**Crystals of space group P-3m1 selected by minimum optical phonon frequency**

This section identifies which of 12 crystals of space group P-3m1 has a minimum optical phonon frequency of 159 cm⁻¹, within 6 cm⁻¹. The minimum optical phonon frequency is calculated for one candidate at a time with LDA in CP2K.

Already known for all candidates is the mean atomic mass, shown in the table below.

\begin{tabular}{lr}
\hline
candidate & mean atomic mass (u) \\
\hline
In2SeS & 85.17 \\
Ga2SeS & 62.62 \\
Si2Ge & 42.93 \\
Al2Cu & 39.17 \\
GeSnTe4 & 116.96 \\
Y2Se3 & 82.95 \\
YSc2N3 & 36.81 \\
SiGe3 & 61.49 \\
AgSn & 113.29 \\
ZrTiS4 & 44.56 \\
Al2SeS & 41.25 \\
TiS2 & 37.33 \\
\hline
\end{tabular}

Among crystals of space group P-3m1, a higher mean atomic mass has in earlier results mostly gone together with a lower minimum optical phonon frequency, and the selection follows this relation.

For the first candidate, Y2Se3, the calculation gives 79 cm⁻¹. Since the result is too low, ZrTiS4 is chosen next for its lower mean atomic mass (44.56 u). Its calculation yields 42 cm⁻¹. Contrary to the guide, the result for ZrTiS4 lies further from the target. The mean atomic mass alone does not decide the outcome, so the search proceeds. Since the result is too low, YSc2N3 is chosen next for its lower mean atomic mass (36.81 u). Its calculation yields 158 cm⁻¹. This crystal thus meets the target of 159 cm⁻¹ within the tolerance and ends the search after three runs.